### On the biaxial strain in the (001) plane required for a chosen band gap in HfO2 (P4_2/nmc)

At which biaxial strain in the (001) plane does the band gap of HfO2 (P4_2/nmc) reach 4.57 eV, within 0.01 eV? Calculations with PBEsol in VASP 6.6.1 are used to find out. The accessible settings are limited to -3, -2, -1 and 0 %.

Run one is made at -2 % and gives 4.53 eV. Since the value is too low and one run cannot indicate the direction, 0 % is tried next and gives 4.59 eV. The last two runs, joined by a straight line, meet the target near -0.7 %. Of the available settings, -1 % is closest. It gives 4.56 eV. This is within the tolerance, and the search ends.